This section looks for one among 11 crystals of space group R3m with a Young's modulus of 89.43 GPa, within 3.00 GPa. Candidates are calculated one at a time with PBEsol in VASP.

Earlier calculations give the volume per atom for every candidate. They are listed below.

| candidate | volume per atom (Å³) |
|---|---|
| AlGa3P3N | 17.55 |
| MgSiN2 | 10.85 |
| Zn2SeS | 20.79 |
| CuAuI2 | 29.18 |
| AlGaIn3P5 | 23.28 |
| SrAsH | 21.42 |
| GaHgSbTe | 31.37 |
| Al2Ga2SbAs3 | 24.25 |
| Al4Sb3As | 27.70 |
| Al4Sb3P | 26.97 |
| Al3In2As3P2 | 23.86 |

Among crystals of space group R3m, the volume per atom and the Young's modulus mostly move in opposite directions. So a larger volume per atom points to a lower Young's modulus. This guides the next choice. The first candidate is Al4Sb3As. Its Young's modulus comes out as 77.42 GPa. This lies below the target. A crystal with a smaller volume per atom is tried next: Al4Sb3P, at 26.97 Å³. The result is 79.02 GPa. The result is too low. The next candidate is Al3In2As3P2, with a smaller volume per atom of 23.86 Å³. It gives 91.10 GPa. That matches the target. No further crystal needs to be checked.